On the strain along [110] under uniaxial stress required for a prescribed density of Ta2Cd2O7 (Fd-3m)

This study seeks the strain along [110] under uniaxial stress that brings the density of Ta2Cd2O7 (Fd-3m) to 7.92 g/cm³, within 0.01 g/cm³, by means of MACE-MPA-0 calculations with MACE. The set of settings at which runs were possible comprises 0, +1, +2 and +3 % and no others.

The first run, at 0 %, gives 7.95 g/cm³. The current value is too high. As stretching a crystal usually lowers its density, the appropriate next setting is +1 %, for which the calculation returned 7.92 g/cm³. The result agrees with the target of 7.92 g/cm³ within the tolerance, which concludes the search.